Among 9 crystals of four elements, which one reaches a mean nearest-neighbour distance of 2.22 Å within 0.02 Å? The mean nearest-neighbour distance is calculated for a single candidate at a time, using SevenNet-l3i5 in SevenNet.

The mean atomic mass of each candidate is already known and is listed below.

```
candidate    structure  mean atomic mass (u)
Mn2AgAuAs2       P-4m2                 94.09
BaSrTa2O6        Fm-3m                 68.28
TaNb3As2P2        Pmm2                 83.93
KScTi2O6        P4/mmm                 27.58
Sr2ZrRuO6         I4/m                 46.35
Al2Ga3InN6        P31m                 38.50
HfTi4Ta5Si6       Amm2                 90.20
Ag3Bi2SbO6       P-3m1                 79.94
Ba3Nb2SnO9       P-3m1                 57.37
```

To choose the next candidate, we rely on a trend seen in earlier results for crystals of four elements: a higher mean atomic mass mostly comes with a larger mean nearest-neighbour distance.

The first candidate is Sr2ZrRuO6, and its mean nearest-neighbour distance comes out as 2.15 Å.

To bring the result up, we choose BaSrTa2O6, whose mean atomic mass is higher at 68.28 u. The calculation gives 2.22 Å.

So this is the crystal in question, and no further candidates need to be checked.